For Ba2Si (antifluorite), the biaxial strain in the (001) plane is varied until the mean nearest-neighbour distance is 3.424 Å within 0.003 Å. All runs use PBEsol in VASP. The available settings are limited to -1.5, -0.75, 0, +0.75 and +1.5 %.

The first run, at 0 %, gives 3.409 Å. So far the result is too low, and because stretching a crystal usually moves its atoms apart, the search moves to +0.75 %: 3.422 Å. This meets the target within the tolerance. The search ends after two runs.